Selecting by volume per atom from a set of crystals of space group P-4m2

Problem: among 14 crystals of space group P-4m2, find one with a volume per atom within 0.7 Å³ of 21.9 Å³. Method: PET-OMAD-S, in UPET 0.3.1, calculating one candidate after another.

The following table gives the known mean atomic mass of each candidate.

| candidate | mean atomic mass (u) |
|---|---|
| CdSnS2 | 73.81 |
| ScNbO4 | 33.64 |
| ZrSnO4 | 45.66 |
| Zn2SO | 44.70 |
| InAsN2 | 54.44 |
| Li3MgTl4 | 107.83 |
| AlInP2 | 50.94 |
| Cu2IBr | 83.47 |
| Li4AlGaRh2 | 41.29 |
| Al2Ga3InP6 | 46.98 |
| Hg4Se3S | 133.92 |
| AlGa2InP4 | 50.64 |
| Si3Ge | 39.22 |
| AlGa2AsN4 | 37.17 |

We can be guided by a trend seen before in crystals of space group P-4m2: those with a higher mean atomic mass mostly have a larger volume per atom.

Starting with ZrSnO4, we find a volume per atom of 11.3 Å³. The value falls short, which points to a crystal with a higher mean atomic mass. For Li3MgTl4 (mean atomic mass 107.83 u) the calculation yields 22.6 Å³. This crystal meets the requirement, and we stop here after two runs.